# Tuning the electron affinity of Ge (diamond) through the thickness of a hydrogen-capped film with (111) faces

We look for the thickness of a hydrogen-capped film with (111) faces that gives Ge (diamond) an electron affinity of 4.115 eV, within 0.007 eV, using PBE calculations in VASP 6.6.1. The available runs cover 6.7, 10, 13.3 and 16.6 Å and nothing in between.

At 13.3 Å, the first calculation yields 4.217 eV. To see which way the value moves after a first result that is too high, we add a run at 10 Å and obtain 4.206 eV. The last step was in the right direction but too small. Pushing on to 6.7 Å gives 4.112 eV. This result falls inside the tolerance, and the search stops here.